Which of 12 crystals of space group P3m1 has a density of 6.260 g/cm³, within 0.300 g/cm³? Each candidate is calculated in turn. The calculations use PBE in VASP. For all candidates, the mean atomic mass is known in advance. The values follow.

<table>
<tr><th>candidate</th><th>mean atomic mass (u)</th></tr>
<tr><td>NbSi5C6</td><td>25.4</td></tr>
<tr><td>Ta2W3MoN6</td><td>91.1</td></tr>
<tr><td>Mg2Co3GeO6</td><td>32.8</td></tr>
<tr><td>GaBAs2</td><td>57.6</td></tr>
<tr><td>Al8Bi3Sb3P2</td><td>79.4</td></tr>
<tr><td>ZrHfTi2Re8</td><td>154.6</td></tr>
<tr><td>CaZrSeC</td><td>55.6</td></tr>
<tr><td>Cd2HgTe3</td><td>134.7</td></tr>
<tr><td>CoNiCu</td><td>60.4</td></tr>
<tr><td>ZnPbTe2</td><td>131.9</td></tr>
<tr><td>MgCuSeS</td><td>49.7</td></tr>
<tr><td>AlCuAg2</td><td>76.6</td></tr>
</table>

Earlier results cover crystals of space group P3m1. In them, a higher density usually accompanies a higher mean atomic mass. That trend guides which candidate comes next.

1. A first calculation for Mg2Co3GeO6 gives 5.377 g/cm³.
2. The value falls short. A higher mean atomic mass should help. MgCuSeS has 49.7 u and gives 3.721 g/cm³.
3. For MgCuSeS, the value went the wrong way. The rule of thumb failed here. The mean atomic mass alone does not decide. The search continues. To bring the value up, the next candidate should have a higher mean atomic mass. The choice is Al8Bi3Sb3P2, at 79.4 u, which gives 4.591 g/cm³.
4. Linear estimate: the target lies at a mean atomic mass of about 136.4 u. Among those left, Cd2HgTe3 is closest, with 134.7 u. It gives 6.128 g/cm³.

It matches the target of 6.260 g/cm³. The search stops after four runs.